### Crystals of space group Pmm2: finding a crystal by its minimum optical phonon frequency

The question: which of 9 crystals of space group Pmm2 has a minimum optical phonon frequency of 112.9 cm⁻¹, within 3.0 cm⁻¹? The minimum optical phonon frequency is calculated with PBE in VASP 6.6.1, for one candidate at a time.

Each candidate's bulk modulus is already known from earlier work. Here they are.

| candidate | bulk modulus (GPa) |
|---|---|
| NiCuIrRu | 238 |
| Al4SbAsP2 | 68 |
| AlInBiP | 48 |
| PtIrW2 | 319 |
| BaCaZr2O6 | 126 |
| PtIrWMo | 307 |
| FeCoNi2 | 193 |
| AlNi2Sb | 118 |
| ScCuTeO | 73 |

We use a rule from earlier results for crystals of space group Pmm2. A higher bulk modulus usually comes with a higher minimum optical phonon frequency. This guides the choice.

Start with BaCaZr2O6. The calculated minimum optical phonon frequency is 82.8 cm⁻¹. A higher bulk modulus should bring the value up. So we try NiCuIrRu, at 238 GPa. The result is 114.8 cm⁻¹. That matches 112.9 cm⁻¹. The search ends after two runs.